### SrAlGaSe4 (P4/nbm): thickness of a film with (100) faces required for a target electron affinity

Question: at which thickness of a film with (100) faces does the electron affinity of SrAlGaSe4 (P4/nbm) reach 3.86 eV, within 0.04 eV? Answered by calculations with PBEsol in CP2K. The structures used here were first relaxed with HSE06. Settings that can be run are limited to 3.8, 7.7, 11.5 and 15.3 Å.

Initial setting 15.3 Å. Result: 4.25 eV.

The starting setting was the end of the available range, and its value was too high. The search can move in one direction only. Next: 7.7 Å, giving 3.86 eV.

That meets the target 3.86 eV within tolerance. Search stopped after two runs.